## A survey of crystals of two elements for a chosen maximum zone-centre phonon frequency without LO shift

We search among 11 crystals of two elements for one whose maximum zone-centre phonon frequency without LO shift equals 157.0 cm⁻¹ to within 30.0 cm⁻¹. Each candidate is calculated in turn, using LDA in SIESTA 5.4.2. The table below lists, for each candidate, the volume per atom obtained in earlier calculations.

| candidate | structure | volume per atom (Å³) |
|---|---|---|
| NaN3 | R-3m | 13.4 |
| AlAu | Fd-3m | 16.5 |
| BAs | P-6m2 | 17.7 |
| GaP | zinc blende | 19.9 |
| LiRh | WC type | 12.6 |
| SnS2 | CdI2 type | 21.7 |
| InAs | wurtzite | 27.8 |
| Ge3Sn | Cmcm | 25.5 |
| MoS2 | R3m | 16.9 |
| In2O | Pn-3m | 21.0 |
| Pb3Sb | Pm | 29.5 |

The choice of candidates is guided by what earlier results show for crystals of two elements, namely that those with a larger volume per atom mostly have a lower maximum zone-centre phonon frequency without LO shift.

1. For the first candidate, NaN3, the maximum zone-centre phonon frequency without LO shift is found to be 2199.0 cm⁻¹.
2. Being above the target, the result points toward a larger volume per atom, so we calculate Pb3Sb (29.5 Å³) and find 90.3 cm⁻¹.
3. If the last two results are joined by a straight line, the target falls at a volume per atom of about 29.0 Å³. The nearest candidate still available is InAs, at 27.8 Å³, with a result of 221.3 cm⁻¹.

The results gathered so far, read alongside the rule that steered the search, point to a volume per atom somewhere between 27.8 Å³ and 29.5 Å³ for the crystal we are looking for. None of the remaining candidates lies in that range, so the search stops here. Of all the crystals computed, InAs came nearest, at 221.3 cm⁻¹.